## Crystals that contain tantalum: search by mean nearest-neighbour distance

Among 12 crystals that contain tantalum, one with a mean nearest-neighbour distance of 2.4293 Å (tolerance 0.0200 Å) is wanted. Candidates are calculated singly with MACE-MPA-0 in MACE. The table below lists the known mean atomic mass for every candidate.

```
candidate	structure	mean atomic mass (u)
ZrTa2Ge3	P-3m1	111.84
HfTa7C5	R3m	115.78
Ta3Cu4	I4/mmm	113.86
CaTa2PbO6	I-42m	70.52
TaNbIn2Se4	P-6m2	102.42
TaNb2AlCo8	Cm	72.10
TiTaSi2Ge2	C2	71.71
Ta3Pd	Pm-3n	162.32
Ta5Nb	P-3m1	166.28
Ta3NiSi4	Pm	89.24
TaNb3Ga4O16	C2	41.44
Ba3TaRhO7	I4mm	67.32
```

Earlier results for crystals that contain tantalum show that those with a higher mean atomic mass mostly have a larger mean nearest-neighbour distance. This guides the choice of the next candidate.

Starting with Ta5Nb, we obtain a mean nearest-neighbour distance of 2.8645 Å. Since the value is too high, we choose TaNbIn2Se4, whose mean atomic mass is lower at 102.42 u. The result is 2.6919 Å. The result is above the target. We move to a lower mean atomic mass and try Ba3TaRhO7 (67.32 u), which gives 2.1991 Å. A straight line through the last two results puts the target at a mean atomic mass of about 83.72 u. Of the remaining candidates, Ta3NiSi4 comes nearest (89.24 u) and gives 2.4226 Å. This is the crystal the search was looking for.